Electronic permittivity of GeO2 (rutile) tuned by strain along [001] under uniaxial stress

The question was at which strain along [001] under uniaxial stress the electronic permittivity of GeO2 (rutile) came to 4.249, within 0.008. This was answered by PBEsol calculations in VASP. Runs were possible only at -3.6, -2.4, -1.2 and 0 %.

The series began at −2.4 %, with a result of 4.293.

Too high. With only one point the direction was not known, so a second run followed at −3.6 %, giving 4.246. That met the target within the tolerance. The search was closed after two runs.